We search among 10 crystals of space group I-4m2 for one whose minimum direct gap equals 3.5 eV to within 0.1 eV. Each candidate is calculated in turn, using PBE in ABINIT.

Earlier calculations give the volume per atom of each candidate, and these values are listed in the table below.

```
candidate  volume per atom (Å³)
TaAlO4                    11.69
YTaO4                     14.93
NbAlSi2O8                  9.92
HfTiO4                    12.95
GaIn2P3                   24.57
ZnCd2Te3                  33.94
VAlO4                     10.45
Zn2CdS3                   22.03
AlGa2P3                   20.91
Zn3Te2S                   26.21
```

The choice of candidates is guided by what earlier results show for crystals of space group I-4m2, namely that those with a larger volume per atom mostly have a smaller minimum direct gap.

The first candidate is ZnCd2Te3, and its minimum direct gap comes out as 0.7 eV. That result is too low, so a crystal with a smaller volume per atom comes next: HfTiO4, whose volume per atom is 12.95 Å³. It gives 2.5 eV. Because the last value is too low, the next candidate should have a smaller volume per atom. NbAlSi2O8, at 9.92 Å³, is chosen and yields 3.5 eV. This crystal is therefore the one the search was looking for.